The aim is to set the pressure so that RbZr2InO6 (I-42m) reaches a volume per atom of 13.247 Å³, to within 0.030 Å³. Calculations with MACE-MPA-0+D3(BJ) in MACE are used for this. Bear in mind that the runs are limited to 0, 2, 4 and 6 GPa.

Run one, at 0 GPa, returns 13.756 Å³. So far the value is too high. Since pressure lowers the volume per atom, the search moves to 2 GPa. The result is 13.571 Å³. Fit a straight line to the last two points. It meets the target at about 5.5 GPa. So the next run is at 6 GPa, the nearest setting, and gives 13.238 Å³. This meets the target of 13.247 Å³. We stop here.

Here are all the runs from this section, listed in the order they were made.

| pressure (GPa) | volume per atom (Å³) |
|---|---|
| 0 | 13.756 |
| 2 | 13.571 |
| 6 | 13.238 |